Tuning the transverse speed of sound of LuNiSb (half-Heusler) by pressure

Which pressure gives LuNiSb (half-Heusler) a transverse speed of sound of 2.34 km/s, within 0.01 km/s? Runs with PET-OMAD-S in UPET are used to find it. Runs are available only at 0, 2, 4 and 8 GPa.

Run one is at 2 GPa and gives 2.36 km/s.

The value is above the target. The direction is not yet known. A second run at 0 GPa gives 2.34 km/s.

This value lies close enough to the target of 2.34 km/s. The search is complete.